Search over strain along [001] under uniaxial stress for Zr2NbAlO8 (I-4): the band gap should come to 2.941 eV within 0.007 eV. Calculations: PBEsol, VASP 6.6.1. Runs are limited to -3, -2, -1 and 0 %.

The first run, at 0 %, gives 2.959 eV. The first run used a setting at one end of the available range, and its value came out too high. Only settings on one side remain, so the next run uses -1 %. It gives 2.939 eV. That lies close enough to the target of 2.941 eV, and the search stops here after two runs. Interpolated, the setting for exactly 2.941 eV is about -0.90 %.